## Searching over the pressure for a wanted lattice parameter a of Ge4Te3Se (Pm)

We look for the pressure at which Ge4Te3Se (Pm) has a lattice parameter a of 4.1841 Å. A result within 0.0200 Å of this counts as a match. All runs use PET-MAD-S 1.6 in UPET. The settings available to us are limited to 0, 2, 4 and 6 GPa, so the search has to stay within these values.

As a starting point we choose 6 GPa, and the calculation gives 4.0955 Å. Let us use what we know from physics. The current value is too low, and pressure usually shortens the lattice parameters. That points us toward 4 GPa, and the calculation gives 4.1557 Å. We moved in the right direction, but not far enough. So we go on to 2 GPa and get 4.2355 Å. The search stops here with no match. A straight line between the results for 2 GPa and 4 GPa reaches 4.1841 Å at about 3.3 GPa, but those two neighbouring settings are the nearest we can use, and neither result is within the tolerance. The closer one is 4 GPa, at 4.1557 Å.